A screen of crystals that contain tin for a target minimum direct gap

Using rev-vdW-DF2 in VASP 6.6.1, we went through 12 crystals that contain tin one candidate at a time, looking for one with a minimum direct gap of 0.78 eV, within 0.10 eV. Each candidate's formation energy is already available from earlier calculations, and we list these values here.

```
candidate    structure  formation energy (eV/atom)
MgSnSe2           P4mm                       −0.60
SnPbO2              Cm                       −1.28
SnBi2Sb2Te7       P3m1                       −0.20
GeSnI2F2          R-3m                       −1.27
BaSnCl4           R-3m                       −1.94
ZnSn7Se8            Cm                       −0.43
CdSnCl4           C2/m                       −1.17
GeSnBi4S8         C2/m                       −0.46
MgGe2SnS5         P3m1                       −0.59
PtSnSe2S2         P3m1                       −0.40
Ca3SnCl8          P3m1                       −2.22
ZrSnSe4          P-3m1                       −0.85
```

Earlier work on crystals that contain tin shows that their formation energy and minimum direct gap mostly move in opposite directions: a higher formation energy tends to mean a smaller minimum direct gap. This informs our choice. We begin with SnBi2Sb2Te7, whose minimum direct gap comes out at 0.15 eV. Being below the target, this calls for a candidate with a lower formation energy. MgGe2SnS5, at −0.59 eV/atom, gives 0.53 eV. A linear estimate from the two latest results points to a formation energy around −0.85 eV/atom, and ZrSnSe4 (−0.85 eV/atom) is the nearest candidate still left. It gives 0.77 eV. This is close enough to 0.78 eV to satisfy the tolerance, and we take this crystal as the result.